Using LDA in CP2K, we calculate the effective hole mass of 11 crystals that contain gallium one by one until we find an effective hole mass of 0.828 mₑ within 0.080 mₑ. Before the calculations, all structures were relaxed with a different method, PBEsol.

From earlier calculations we have the following values of minimum direct gap for the candidates.

```
candidate         minimum direct gap (eV)
Al2Ga3InN6 (R3)                      2.03
VGaC2 (R3m)                          1.37
ScAl2GaN4 (P3m1)                     2.87
Al2Ga3InN6 (Cm)                      1.79
AlGaO3 (Cm)                          3.21
Ga3AsP2 (Cc)                         1.14
ScGa2In3P6 (Cm)                      0.82
Al3GaB2N6 (P31m)                     3.91
Al2GaB2N5 (R3m)                      3.65
YAlGa2N4 (Pm)                        2.09
Ga2InBiO6 (R3)                       2.43
```

Earlier results for crystals that contain gallium show that those with a larger minimum direct gap mostly have a larger effective hole mass. We use this to decide which candidate to try next. We start with ScGa2In3P6 and obtain 0.235 mₑ. As the value falls short of the target, the next candidate is chosen with a larger minimum direct gap. This is VGaC2 (1.37 eV), which yields 0.810 mₑ. This crystal matches the target of 0.828 mₑ, and the search ends after two runs.